The aim is to find which of 11 crystals that contain gold has a density of 10.144 g/cm³, to within 0.300 g/cm³. The density is calculated for one candidate at a time with revTPSS in VASP. Each candidate's mean atomic mass is available beforehand and is given in the table.

| candidate | mean atomic mass (u) |
|---|---|
| SrCuAuGe2 (I-4m2) | 98.68 |
| InAuP2 (P-4m2) | 93.43 |
| AuSn (NiAs type) | 157.84 |
| Au5Sn (R32) | 183.93 |
| Zn3Ni3Au2 (P-4m2) | 95.77 |
| Li2InAu (F-43m) | 81.42 |
| Zr2Au (I4/mmm) | 126.47 |
| AuSb2 (Pa-3) | 146.83 |
| YAuAs2 (P4/nmm) | 108.93 |
| Li3Au (Fm-3m) | 54.45 |
| Ca3AuN (Pm-3m) | 66.24 |

Candidates are picked using a trend seen in earlier results for crystals that contain gold, where a higher mean atomic mass mostly goes with a higher density. The first calculation, for Li2InAu, gives a density of 8.156 g/cm³. The result falls short of the target, so a crystal with a higher mean atomic mass is needed. YAuAs2, with 108.93 u, gives 9.091 g/cm³. A straight line through the last two results puts the target at a mean atomic mass of about 139.91 u. Of the candidates left, AuSb2 comes nearest (146.83 u), and it gives 9.852 g/cm³. The search is complete after three runs, as this is the crystal sought.